In this example we had 15 sheets that contain palladium and wanted to find one with a density of states near the Fermi level of 0.419 states/eV per atom, within 0.010 states/eV per atom. We calculated the density of states near the Fermi level with PBE+D3(BJ) in VASP, one candidate at a time. Before starting, we collected the mean nearest-neighbour distance of every candidate from earlier calculations, as shown in the following table.

| candidate | form | mean nearest-neighbour distance (Å) |
|---|---|---|
| TaNbPdS6 | single layer | 2.4027 |
| Nb2PdSe3S3 | 2 layers | 2.4602 |
| ScPd5I2 | 2 layers | 2.7414 |
| Ta2PdS6 | 2 layers | 2.4031 |
| Nb2PdS6 | single layer | 2.4021 |
| Ta2PdSe3S3 | single layer | 2.4489 |
| TaNbPdSe6 | single layer | 2.5332 |
| TiPdMoS6 | single layer | 2.3816 |
| PdPtAsI | 3 layers | 2.5580 |
| AlPd4RuI2 | single layer | 2.7110 |
| PdBi2 | single layer | 2.9621 |
| Ta2PdSe6 | single layer | 2.5335 |
| ZrPdWS6 | single layer | 2.4052 |
| Nb2PdS3O3 | single layer | 2.1666 |
| Ta2PdSe2S4 | single layer | 2.4351 |

Our choice was guided by earlier results for sheets that contain palladium. In those, a larger mean nearest-neighbour distance had mostly come with a higher density of states near the Fermi level. The search started with ZrPdWS6. The calculation gave 0.227 states/eV per atom. The result was below the target. We therefore picked PdPtAsI, with a larger mean nearest-neighbour distance of 2.5580 Å, and got 0.424 states/eV per atom. This crystal met the target of 0.419 states/eV per atom within the tolerance, so we stopped.